This search looks for a crystal among 13 crystals of space group I-4 whose band gap comes to 3.86 eV, to within 0.40 eV. Each is calculated in turn with mBJ in VASP. The crystal structures used here had been relaxed with PBEsol. Candidates with their known mean atomic mass:

| candidate | mean atomic mass (u) |
|---|---|
| GeSnSe4 | 84.54 |
| Zr2HfTiO8 | 44.73 |
| BeSO4 | 17.51 |
| LiZnPTe4 | 87.67 |
| MgCu2SiTe4 | 86.24 |
| ZnGaInSe4 | 80.83 |
| ZrHfGe2O8 | 45.25 |
| BPO4 | 17.63 |
| YAl2InN4 | 39.21 |
| Si4GeC5 | 24.50 |
| LiLaW2O8 | 53.46 |
| ZnIn2Se4 | 87.27 |
| ScNO4 | 20.49 |

Guide for the selection: in earlier results for crystals of space group I-4, mean atomic masses and band gaps mostly move in opposite directions.

BPO4 is run first and gives 10.20 eV.

The result is above target, so ZnGaInSe4, with a higher mean atomic mass of 80.83 u, is next. It gives 2.19 eV.

The result is below target, so LiLaW2O8, with a lower mean atomic mass of 53.46 u, is next. It gives 4.91 eV.

After three runs, the search stops here. The trend in the results and the search rule place the wanted mean atomic mass between 53.46 u and 80.83 u, and no untried crystal has a value there. The nearest was LiLaW2O8's, at 4.91 eV.